Search among 13 crystals of space group Ccce for a lattice parameter a of 6.8977 Å (tolerance 0.0600 Å). Each candidate run separately, PBEsol in VASP.

Table of candidates with mean atomic mass, known in advance:

| candidate | mean atomic mass (u) |
|---|---|
| AuSi4 | 61.9 |
| PtSb4 | 136.4 |
| Al4Cu | 34.3 |
| ZnPb4 | 178.8 |
| AuSn4 | 134.4 |
| CuSi4 | 35.2 |
| In4Cu | 104.6 |
| GaSn4 | 108.9 |
| AuPb4 | 205.2 |
| La2WO6 | 62.0 |
| NiSn4 | 106.7 |
| PtSn4 | 134.0 |
| Ga4Pt | 94.8 |

The choice of candidates relies on earlier results for crystals of space group Ccce, in which a higher mean atomic mass has mostly come with a larger lattice parameter a.

1. Run 1, PtSb4: lattice parameter a 6.3463 Å.
2. This is too low, so the next candidate has a higher mean atomic mass: ZnPb4, with 178.8 u. It gives 6.8392 Å.

ZnPb4: 6.8392 Å. Meets 6.8977 Å. Done after two runs.